Finding the pressure that gives Si2Ge (Imm2) a chosen lattice parameter b

The question is at which pressure the lattice parameter b of Si2Ge (Imm2) reaches 11.61 Å. A tolerance of 0.01 Å is allowed. Calculations with PBEsol in GPAW 26.7.0 answer it. The available settings are 0, 0.5, 1 and 2 GPa. No others can be used.

At 0 GPa, the first run yields 11.70 Å.

The value so far is too high. We know that pressure usually shortens the lattice parameters. The next setting is therefore 1 GPa. It gives 11.66 Å.

A straight line through the last two runs reaches the target at about 2.25 GPa. The nearest available setting is 2 GPa. It gives 11.61 Å.

This is within the tolerance. The search ends.